# Looking through tungsten-doped crystals that contain nitrogen for the right substitution energy

The task is to find which of 12 tungsten-doped crystals that contain nitrogen has a substitution energy of 1.80 eV, within 0.10 eV. We shall calculate the substitution energy with PBEsol in VASP, taking one candidate after another. Earlier calculations give the distance to the site's neighbours for every candidate, as shown here.

```json
[
  {"candidate": "HfMoCN", "crystal structure": "P-6", "defect": "W-doped, cell of 36 atoms", "mean distance to neighbours (Å)": 2.1312},
  {"candidate": "Hf4CN", "crystal structure": "Cmmm", "defect": "W-doped, cell of 24 atoms", "mean distance to neighbours (Å)": 2.1488},
  {"candidate": "InN", "crystal structure": "wurtzite", "defect": "W-doped, cell of 36 atoms", "mean distance to neighbours (Å)": 1.9063},
  {"candidate": "TaNb2N3", "crystal structure": "P-6m2", "defect": "W-doped, +1.5% biaxial strain in the (0001) plane, cell of 24 atoms", "mean distance to neighbours (Å)": 2.2040},
  {"candidate": "ZrHfCN", "crystal structure": "R3m", "defect": "W-doped, cell of 28 atoms", "mean distance to neighbours (Å)": 2.2603},
  {"candidate": "Ti4CN", "crystal structure": "Cmmm", "defect": "W-doped, cell of 24 atoms", "mean distance to neighbours (Å)": 2.0798},
  {"candidate": "Hf3TiN4", "crystal structure": "Pmmm", "defect": "W-doped, cell of 32 atoms", "mean distance to neighbours (Å)": 2.2178},
  {"candidate": "Zr3HfC3N", "crystal structure": "R3m", "defect": "W-doped, cell of 32 atoms", "mean distance to neighbours (Å)": 2.2338},
  {"candidate": "ZrTiTaN3", "crystal structure": "P3m1", "defect": "W-doped, cell of 24 atoms", "mean distance to neighbours (Å)": 2.1936},
  {"candidate": "HfTi3CN", "crystal structure": "Amm2", "defect": "W-doped, cell of 24 atoms", "mean distance to neighbours (Å)": 2.1209},
  {"candidate": "ZrHfTiN3", "crystal structure": "P3m1", "defect": "W-doped, cell of 24 atoms", "mean distance to neighbours (Å)": 2.2261},
  {"candidate": "Ti2CrN3", "crystal structure": "P-3m1", "defect": "W-doped, cell of 24 atoms", "mean distance to neighbours (Å)": 2.1007}
]
```

Earlier results for tungsten-doped crystals that contain nitrogen show that those with a larger distance to the site's neighbours mostly have a higher substitution energy. We use this to guide our choice.

The first candidate is W-doped ZrHfCN. Its substitution energy comes out as 2.77 eV.

We are above the target, so we go to W-doped ZrTiTaN3, whose distance to the site's neighbours is smaller at 2.1936 Å. This gives 1.88 eV.

This lies within the tolerance, so we have found our crystal after two runs.